**Choosing the biaxial strain in the (001) plane for a target in-plane stress in Ba2SrTi3O9 (Cmmm)**

We want to know at what biaxial strain in the (001) plane the in-plane stress of Ba2SrTi3O9 (Cmmm) comes to -8.12 GPa, give or take 0.70 GPa. To find out, we run r2SCAN in VASP 6.6.1. The settings we are able to run are -2, -1, +1 and +2 %, and no others.

Starting at +1 %, we obtain 3.42 GPa.

The result so far is too high. Since more stretching needs more tensile stress, the next run uses -2 %, which gives -8.00 GPa. That falls within the tolerance, so the search is finished.